At which share of Si replaced by C does the bulk modulus of Si (diamond) come to 340 GPa, within 20 GPa? Calculations with PBEsol in Quantum ESPRESSO 7.5 answer this. The set of permitted settings is 0, 12.5, 62.5, 87.5 and 100 %. Runs outside this set are not possible.

Run 1 at 62.5 %: 251 GPa. The result is below the target. A second run at 100 % is needed to see which way to go, and it gives 450 GPa.

A straight line through the last two runs reaches the target at about 79 %. The nearest available setting is 87.5 %, which gives 349 GPa. This satisfies the tolerance, so no further runs are needed. Total: three runs.